# Determination of the strain along [0001] under uniaxial stress required for a given uniaxial stress of Zr2HfNbN4 (R3m)

Calculations with MACE-MPA-0, carried out in MACE, are used to find the strain along [0001] under uniaxial stress at which Zr2HfNbN4 (R3m) has a uniaxial stress of 3.440 GPa, to within 0.400 GPa. At settings other than -1.5, -0.75, +0.75 and +1.5 %, no runs could be done.

A first run is made at -0.75 %. It gives -1.854 GPa. The current result is too low, and more stretching needs more tensile stress. This fixes the side on which the next setting is chosen. At +0.75 % the calculation gives 1.836 GPa.

By a linear estimate based on the last two runs, the target lies at about +1.40 %. The next run is therefore at +1.5 %, with the result 3.641 GPa. With this value the tolerance is met, and the search is complete.

The runs are summarized below in the order in which they were performed.

```
strain (%)  uniaxial stress (GPa)
-0.75                      -1.854
0.75                        1.836
1.5                         3.641
```